Searching elemental crystals for a target linear thermal expansion coefficient at 300 K

Using VASP with PBEsol, we calculate the linear thermal expansion coefficient at 300 K of 11 elemental crystals, one at a time, looking for a value of 7.72 ×10⁻⁶/K within 0.50 ×10⁻⁶/K.

For each candidate the bulk modulus is known from earlier work, and the values are shown below.

| candidate | structure | bulk modulus (GPa) |
|---|---|---|
| Au | P6_3/mmc | 174.6 |
| Cu | fcc | 165.5 |
| P | R-3m | 67.6 |
| Ru | hcp | 350.9 |
| C | diamond | 450.6 |
| C | P6_3/mmc | 451.3 |
| Ag | fcc | 118.5 |
| Ir | R-3m | 388.5 |
| Be | hcp | 124.2 |
| Bi | R-3m | 39.0 |
| Pt | P6_3/mmc | 288.0 |

In earlier results for elemental crystals, crystals with a higher bulk modulus have usually had a smaller linear thermal expansion coefficient at 300 K. The search makes use of this trend.

First, C (diamond) is calculated, giving a linear thermal expansion coefficient at 300 K of 1.03 ×10⁻⁶/K. The value lies below the target, and the next choice is therefore Pt, with a lower bulk modulus of 288.0 GPa. Its result is 8.81 ×10⁻⁶/K. From a straight line through the two most recent results, we need a bulk modulus of about 310.8 GPa. Ru, with 350.9 GPa, is the closest of the remaining candidates and gives 5.83 ×10⁻⁶/K. After three runs, the search stops without a match. Judging by the results so far and the rule that guided the search, the crystal we want should have a bulk modulus between 288.0 GPa and 350.9 GPa, but none of the untried candidates falls in that range. The closest result was that of Pt, at 8.81 ×10⁻⁶/K.